The biaxial strain in the (010) plane at which Nb2W5 (C2/m) attains a prescribed mean nearest-neighbour distance

We search for the biaxial strain in the (010) plane that gives Nb2W5 (C2/m) a mean nearest-neighbour distance of 2.7382 Å within 0.0030 Å. The mean nearest-neighbour distance is calculated with MACE-MPA-0 in MACE 0.3.16. Only the settings -1.5, -1, -0.5 and 0 % are available for calculation.

The first run, at −1.5 %, gives 2.7304 Å. The search has so far given a value that is too low. We used the fact that stretching a crystal usually moves its atoms apart to choose the next setting. That setting is −0.5 %. The result is 2.7574 Å. From a straight line through the last two results, the target lies at about −1.21 %. The next run is at −1 % and gives 2.7439 Å. Between −1.5 % and −1 % there is no further setting to try. The results for these two settings enclose the target of 2.7382 Å. Neither is close enough to it. The best available choice is −1 %, which gives 2.7439 Å. A linear estimate puts the target at about −1.21 %.